Which of 8 crystals that contain tungsten has a density of states near the Fermi level of 0.926 states/eV per atom, within 0.010 states/eV per atom? We calculate the density of states near the Fermi level one candidate at a time with SCAN in VASP 6.6.1. Before these calculations, the structures had been relaxed with PBEsol. The following table collects the mean atomic mass, which is known in advance for all candidates.

| candidate | mean atomic mass (u) |
|---|---|
| WN (wurtzite) | 99 |
| Sr2ReWO6 (Fm-3m) | 64 |
| WP (wurtzite) | 107 |
| WAs (wurtzite) | 129 |
| Al2CoW (P4/mmm) | 74 |
| Ca2ReWO6 (Fm-3m) | 55 |
| ZrWN2 (R-3m) | 76 |
| WMo5 (P2/m) | 111 |

The choice of candidates was guided by earlier results for crystals that contain tungsten, in which a higher mean atomic mass mostly came with a higher density of states near the Fermi level. We begin with Ca2ReWO6, which gives 0.296 states/eV per atom. The result is below the target, so WAs, with a higher mean atomic mass of 129 u, is calculated next and gives 0.930 states/eV per atom. Its value matches the target of 0.926 states/eV per atom within the tolerance, so this crystal is the one the search was looking for.